Among 13 crystals that contain magnesium, one with a band gap of 6.935 eV, within 0.100 eV, was sought. Each candidate was calculated in turn with PW91 in GPAW. Each candidate's mean nearest-neighbour distance, known from previous calculations, is shown in the table below.

| candidate | structure | mean nearest-neighbour distance (Å) |
|---|---|---|
| Mg2Pb | antifluorite | 2.9848 |
| Mg3ZnO4 | Pm-3m | 2.1340 |
| MgZnO2 | P4/mmm | 2.1399 |
| Mg6As3P | R-3m | 2.6326 |
| Mg2Bi | antifluorite | 3.0859 |
| MgZnO2 | Pmc2_1 | 1.9847 |
| MgF2 | rutile | 2.0044 |
| MgAg | CsCl type | 2.8848 |
| MgAl2S4 | spinel | 2.4329 |
| Mg3ZnSe4 | P-6m2 | 2.5769 |
| MgTe | wurtzite | 2.8115 |
| MgHgSe2 | P3m1 | 2.6326 |
| MgS | wurtzite | 2.4612 |

The choice was guided by earlier results for crystals that contain magnesium, in which a larger mean nearest-neighbour distance mostly went with a smaller band gap.

The search began with MgZnO2 (P4/mmm), which gave 1.525 eV. The value was below the target. A smaller mean nearest-neighbour distance was needed, and MgF2, at 2.0044 Å, gave 6.959 eV. MgF2 gave 6.959 eV, which met the target. In all, two runs were made.